Target: a band gap of 2.956 eV for NaSrP (P-62m), within 0.007 eV. Variable: biaxial strain in the (0001) plane. Method: GLLB-SC in GPAW 26.7.0. The calculations use structures relaxed earlier with PBE. The available settings are limited to -1, -0.5, 0, +0.5 and +1 %.

At 0 % the result is 3.062 eV. The result exceeds the target, but one point does not fix the direction. Second run at +1 %: 2.956 eV. The result lies within tolerance. Total: two runs.